For YB2 (P6/mmm), the biaxial strain in the (10-10) plane was sought at which the density equalled 5.202 g/cm³ to within 0.010 g/cm³. The density was calculated with PBEsol using the unnamed plane-wave code. No settings other than -1.5, -0.75, 0, +0.75 and +1.5 % could be used for the runs.

The initial setting was 0 %, for which 5.172 g/cm³ was obtained. The current value was too low, and because stretching a crystal usually lowers its density, the search turned to the side this implied. At −1.5 % the result was 5.301 g/cm³. As the target was between the results obtained at −1.5 % and 0 %, the setting −0.75 % was tried next, giving 5.236 g/cm³. Although the settings −0.75 % and 0 % were neighbours whose results enclosed the target of 5.202 g/cm³, neither result fell within the tolerance. The nearest value, 5.172 g/cm³, came from 0 %. A linear estimate between the two put the target at about −0.35 %.